Sought here is the pressure that gives Nb3Sb2 (R-3m) a mean nearest-neighbour distance of 2.869 Å within 0.001 Å. The values come from r2SCAN in the unnamed code. Runs are possible only at 0, 1, 2 and 4 GPa.

The search begins at 0 GPa, with a result of 2.874 Å.

So far the result is too high. Because pressure usually brings the atoms closer together, the search turns to 1 GPa. The run there gives 2.869 Å.

The target of 2.869 Å is met within the tolerance, and the search is complete after two runs.